## A worked search: formation energy across crystals that contain hafnium

Our question: which of 11 crystals that contain hafnium has a formation energy of -2.4377 eV/atom, within 0.0800 eV/atom? We calculate the formation energy for one candidate at a time, with MACE-MPA-0 in MACE.

The table below lists the mean nearest-neighbour distance for each candidate. These values come from earlier calculations.

| candidate | structure | mean nearest-neighbour distance (Å) |
|---|---|---|
| Ba3HfSn2O9 | Cmmm | 2.2598 |
| KHf2AlO6 | P4/mmm | 2.1977 |
| HfGeSn2O8 | Pmmm | 2.0246 |
| HfGe2SnO8 | I-4m2 | 1.8258 |
| HfVN2 | P4/mmm | 2.1838 |
| HfSi2CO8 | P3 | 1.5515 |
| ZrHfTi2Se8 | P422 | 2.5473 |
| YZr2Hf | P3m1 | 3.1846 |
| Zr2Hf4P5C | Cm | 2.4832 |
| HfCo3P2 | P6/mmm | 2.3163 |
| EuHfTiPbO6 | F-43m | 2.1641 |

For crystals that contain hafnium, past results show a trend. When the mean nearest-neighbour distance is larger, the formation energy is mostly higher as well. We let this guide the search. Candidate one is HfGeSn2O8, with a result of -2.2266 eV/atom. Above the target, so the next candidate should have a smaller mean nearest-neighbour distance. HfGe2SnO8, at 1.8258 Å, gives -2.2048 eV/atom. The result for HfGe2SnO8 moved away from the target. This goes against the rule of thumb. So the mean nearest-neighbour distance is not all that counts. We carry on. Since the value exceeds the target, the next candidate should have a smaller mean nearest-neighbour distance. This is HfSi2CO8, at 1.5515 Å, which yields -2.4747 eV/atom. So this is the crystal that matches the target of -2.4377 eV/atom. The search ends.